The goal is an effective electron mass of 0.16 mₑ, to within 0.01 mₑ, among 12 crystals of three elements. Candidates are calculated one after another with revTPSS in VASP. All crystal structures had been relaxed with rev-vdW-DF2 before these calculations. The minimum direct gap of each candidate is known from earlier calculations:

| candidate | structure | minimum direct gap (eV) |
|---|---|---|
| WMoTe4 | P-6m2 | 0.9 |
| CaPbCl4 | P4/nmm | 3.6 |
| MgPb3O4 | P4mm | 2.0 |
| Pb2SeS | Amm2 | 1.0 |
| Al2PCl | P3m1 | 0.8 |
| MgGe3O4 | P4mm | 1.6 |
| MgSnO2 | P4mm | 1.8 |
| CrMoO6 | P2_1/m | 1.7 |
| MgGeO2 | P4mm | 1.6 |
| WMoO4 | P-6m2 | 1.4 |
| MgPbO2 | P4mm | 2.1 |
| MgSn3O4 | P4mm | 1.8 |

Among crystals of three elements, a larger minimum direct gap has mostly gone with a larger effective electron mass in earlier results, and the search uses this.

We start with MgSn3O4 and obtain 0.46 mₑ.

Since that is too high, Pb2SeS, with a smaller minimum direct gap of 1.0 eV, is next. Result: 0.16 mₑ.

That is the crystal sought. Search complete after two runs.